Screening crystals of space group P3m1 by elastic constant C12

Which of 9 crystals of space group P3m1 reaches an elastic constant C12 of 107 GPa, within 5 GPa? We answer by computing candidates in turn with SevenNet-l3i5 in SevenNet. Earlier calculations give the mean nearest-neighbour distance of each candidate, as listed below.

```
candidate   mean nearest-neighbour distance (Å)
BeCd5Se3S3                                 2.51
ScInN2                                     2.14
TaNbN                                      2.18
TiAl2Mo3C2                                 2.28
Si3Ge3Sn2                                  2.49
In3SbAsP                                   2.67
AlGa4InN6                                  1.97
Co2NiRh                                    2.47
Zn2CdHgS4                                  2.44
```

Previous results on crystals of space group P3m1 indicate that the elastic constant C12 is mostly lower where the mean nearest-neighbour distance is larger. The search relies on this trend.

Our first candidate, In3SbAsP, yields 29 GPa. The value lies below the target, so we move to a smaller mean nearest-neighbour distance. Zn2CdHgS4 has 2.44 Å and gives 47 GPa. The result is too low. We therefore pick a crystal with a smaller mean nearest-neighbour distance: TaNbN, at 2.18 Å. It gives 176 GPa. A linear estimate from the last two results suggests a mean nearest-neighbour distance near 2.32 Å. The closest remaining candidate is TiAl2Mo3C2, with 2.28 Å. Its result is 109 GPa. With this result inside the tolerance, the search identifies this crystal and stops.